Sought: the biaxial strain in the (010) plane at which the volume per atom of Al3In3As4P2 (Cm) reaches 25.9 Å³, within 0.1 Å³. This is answered by calculations with PET-OMat-S in UPET 0.3.1. Calculations are possible at -0.8, 0, +0.8 and +1.6 % and at no other setting.

At −0.8 %, the first result is 25.1 Å³. So far the result is too low. It is known that stretching a crystal usually gives it more volume. The next setting was therefore 0 %, which gave 25.4 Å³. A linear estimate from the last two runs puts the target near +1.33 %. The closest setting available is +1.6 %, which gives 25.9 Å³. This is close enough to the target. The search was completed in three runs.